The question was which of these 8 crystals of three elements has an effective electron mass of 0.242 mₑ, give or take 0.030 mₑ. I ran the candidates one by one with vdW-DF in SIESTA. The structures were relaxed with PBE before these calculations. Here is the minimum direct gap of each candidate from earlier calculations.

| candidate | minimum direct gap (eV) |
|---|---|
| Hf3GeO8 (P-43m) | 4.40 |
| ScNbO4 (P2_1/c) | 2.31 |
| Ga2AsP (Cm) | 0.86 |
| PbZrO3 (Amm2) | 3.06 |
| AlGa4As5 (Cm) | 0.51 |
| MgZn2O3 (Imm2) | 1.82 |
| Al3InO6 (Cm) | 2.75 |
| YAl3O6 (C2/m) | 4.75 |

Earlier results help here. For crystals of three elements, those with a larger minimum direct gap mostly show a larger effective electron mass. So the minimum direct gap guides the search. First up was Al3InO6. The result was 0.364 mₑ. The result was above the target. So I went to a smaller minimum direct gap and chose MgZn2O3 (1.82 eV). That gave 0.251 mₑ. That matches 0.242 mₑ within the tolerance. This is the one. It took two runs.